# Screening crystals that contain arsenic by longitudinal speed of sound

This report follows a search among 11 crystals that contain arsenic. The target is a longitudinal speed of sound of 6.0 km/s within 0.1 km/s, and we calculate each candidate with PET-OMat-S in UPET 0.3.1. The table below lists the mean atomic mass of each candidate, which is already known.

```
candidate           mean atomic mass (u)
Ga4InAs5 (R3m)                     76.83
In4AsP3 (P-43m)                    78.39
TaAsP (C2/m)                       95.62
Al2Ga4As5N (Pm)                    60.12
Al8As7P (Pmm2)                     48.21
Al4SbAs2P (Pmm2)                   51.31
AlIn2As2P5 (R3m)                   56.13
MnCdAsCl (R3m)                     69.43
Al3InSbAs2P (Amm2)                 62.29
GaAlAs2 (P3m1)                     61.64
Ca2Hg2SbAs (P4mm)                 113.00
```

Among crystals that contain arsenic, a higher mean atomic mass mostly goes with a lower longitudinal speed of sound, according to earlier results. The search uses this to pick candidates.

First we calculate TaAsP and obtain 5.0 km/s. The last value lies below the target, so the next candidate needs a lower mean atomic mass. We choose In4AsP3 (78.39 u), which gives 4.5 km/s. For In4AsP3, the value moves the wrong way despite its mean atomic mass. So mean atomic mass is not the only factor, and the search continues. To bring the value up, we take Al8As7P, a crystal with a lower mean atomic mass of 48.21 u. The result is 6.0 km/s. This is the crystal in question, and the search ends after three runs.